Which of 10 crystals of three elements has a mean nearest-neighbour distance of 2.644 Å, within 0.040 Å? We calculate mean nearest-neighbour distance for one candidate at a time, at the optB88-vdW level with CP2K. Below, the candidates are listed with their known mean atomic mass.

| candidate | structure | mean atomic mass (u) |
|---|---|---|
| YAl2N3 | Immm | 31 |
| Ba3SrSb2 | Immm | 124 |
| InBN2 | Cmm2 | 38 |
| ZrMoC | I4_1md | 66 |
| TiSi2O6 | C222 | 22 |
| TaSnS4 | P-6m2 | 71 |
| Zn4TeS3 | P-43m | 61 |
| WSnSe4 | P3m1 | 103 |
| Sc3GaO6 | R3 | 30 |
| PtSnS4 | C2/m | 74 |

For crystals of three elements, earlier results show that a higher mean atomic mass mostly goes with a larger mean nearest-neighbour distance. This trend guides the choice of the next candidate.

The calculation for InBN2 comes first and returns 1.605 Å. Next is WSnSe4, whose mean atomic mass of 103 u is higher. Its result is 2.664 Å. With this, the crystal sought is found after two runs.